Calculations with PBEsol in CP2K 2026.2 were used to find the biaxial strain in the (0001) plane that brings the band gap of LaIn2BiO6 (P-3m1) to 1.19 eV within 0.01 eV. Calculations are available only at -2.4, -1.6, -0.8 and 0 %.

A first run was made at 0 %. It gives 1.41 eV. A value that is too high at the very end of the range leaves only the settings on one side to be tried, and the search accordingly moved to −1.6 %, where the result was 1.26 eV. A straight line through the last two runs reaches the target at about −2.35 %. The nearest available setting is −2.4 %, which gives 1.19 eV. The deviation from the target of 1.19 eV is within the tolerance, and the search ends after three runs.